Using PBE in SIESTA 5.4.2, candidates from 8 point defects in crystals that contain titanium are calculated one after another to find a maximum gap near the Fermi level of 2.13 eV, within 0.05 eV.

The table below lists the distance to the site's neighbours for each candidate, taken from earlier calculations.

| candidate | crystal structure | defect | mean distance to neighbours (Å) |
|---|---|---|---|
| TiO2 | Fd-3m | Ga-doped, cell of 24 atoms | 1.8516 |
| TiSiO4 | Cmmm | 25% F | 2.1037 |
| TiCdCl6 | – | Hf-doped, sheet, cell of 32 atoms | 2.4707 |
| TiGeSn2Se8 | P-4 | In-doped, cell of 24 atoms | 2.6500 |
| SrTiO3 | P4/mmm | Bi-doped, +1% biaxial strain in the (001) plane, cell of 30 atoms | 2.7726 |
| Ba2TiSnO6 | P4mm | 8.33% F | 2.2888 |
| TiSi2O6 | C2 | Ag-doped, cell of 36 atoms | 2.0137 |
| ZrTiO4 | I-4m2 | Si-doped, cell of 30 atoms | 1.8474 |

For point defects in crystals that contain titanium, earlier results point to a link: a larger distance to the site's neighbours usually comes with a smaller maximum gap near the Fermi level. The search uses this as a guide. Starting with Si-doped ZrTiO4, the calculation gives 2.51 eV. This is too high, so a crystal with a larger distance to the site's neighbours is next: Ag-doped TiSi2O6, with 2.0137 Å. It gives 2.69 eV. Against the rule of thumb, Ag-doped TiSi2O6 takes the result further from the target. The distance to the site's neighbours alone does not decide, and the search goes on. With the result too high, Ba2TiSnO6 with 8.33% F is chosen for its larger distance to the site's neighbours of 2.2888 Å. It yields 1.44 eV. Drawing a straight line through the two latest results gives a distance to the site's neighbours of about 2.1369 Å. Among the remaining crystals, TiSiO4 with 25% F (2.1037 Å) is nearest, with a result of 2.10 eV. Here the search stops, since this crystal meets the target within the tolerance.